Looking among 12 crystals that contain germanium for a volume per atom of 19.3 Å³ within 0.4 Å³. Volume per atom is calculated for one candidate at a time, with PBE in the unnamed plane-wave code. Each candidate with its known mean atomic mass:

| candidate | structure | mean atomic mass (u) |
|---|---|---|
| SiGe3Sn4O16 | Imm2 | 41 |
| Ge2Sn3 | R-3m | 100 |
| Si3Ge | C2/m | 39 |
| Ge2Sn3O10 | Cmmm | 44 |
| Ge3Sn3N8 | R3 | 49 |
| TiCoGe | P31m | 60 |
| GeSn4C3 | R3m | 73 |
| Si14GeC | P-42m | 30 |
| SiGeSn2O8 | Cmm2 | 39 |
| Co2SiGe | P4/mmm | 55 |
| GeSn3C2 | I-4m2 | 75 |
| HfSi2GeO8 | I-4m2 | 36 |

Among crystals that contain germanium, a higher mean atomic mass has mostly gone with a larger volume per atom in earlier results. The choice follows this.

1. The first candidate, TiCoGe, gives 13.8 Å³.
2. The result is too low, so GeSn3C2 follows, its mean atomic mass higher at 75 u. Result 20.3 Å³.
3. By a straight line through the last two points, the target lies near 73 u in mean atomic mass. GeSn4C3 (73 u) is nearest and gives 19.3 Å³.

This is the crystal sought, found after three runs.